## Finding the share of Cl replaced by I that gives KCl (rock salt) a specified band gap

The task is to find the share of Cl replaced by I at which the band gap of KCl (rock salt) reaches 5.031 eV, within 0.070 eV. This is answered by calculations with LAK in VASP 6.6.1. The settings for which runs can be made are limited to 0, 25, 50, 75 and 100 %. Values between or beyond these cannot be calculated.

The first run, at 0 %, gives 5.814 eV. The first run, at the extreme setting, gave a value that was too high, which leaves only one direction open. The run at 50 % comes next and yields 4.739 eV. Drawing a straight line through the last two points puts the target near 36 %. The next run is therefore made at 25 %, the nearest available setting, and gives 5.054 eV. The result agrees with the target of 5.031 eV within the tolerance, so the search is complete after three runs.